Goal: among 11 crystals that contain carbon, one with a minimum optical phonon frequency of 111 cm⁻¹, within 6 cm⁻¹. The minimum optical phonon frequency is calculated per candidate with PET-OMAD-S in UPET 0.3.1. The following table gives the bulk modulus of the candidates, taken from earlier calculations.

```
candidate   structure  bulk modulus (GPa)
Ta3VC4         P2_1/m               293.0
Sn9C               Cm                48.0
ZrTa6C7          Immm               293.1
ZrHf2C3        I4/mmm               223.4
HfTa2Si3C6       P3m1               193.5
ZrHf3Al2C2       P3m1               124.6
ScZnInC2        P-4m2                96.9
Zr4CN3          Pm-3m               231.6
Ti4Ge3C            Pm               107.3
NbC           WC type               260.6
TaC          P6_3/mmc               254.1
```

The search is guided by earlier results for crystals that contain carbon: where the bulk modulus is higher, the minimum optical phonon frequency is mostly higher too. Starting with Zr4CN3, we get 198 cm⁻¹. We need a lower value and therefore a lower bulk modulus. The next candidate, HfTa2Si3C6 (193.5 GPa), yields 39 cm⁻¹. A straight line through the last two results puts the target at a bulk modulus of about 210.8 GPa. Of those left, ZrHf2C3 comes nearest (223.4 GPa), and it gives 118 cm⁻¹. The earlier results narrow the wanted bulk modulus to the range from 193.5 GPa to 223.4 GPa. None of the candidates not yet computed lies inside it, so the search stops here. The result closest to 111 cm⁻¹ was that of ZrHf2C3, 118 cm⁻¹.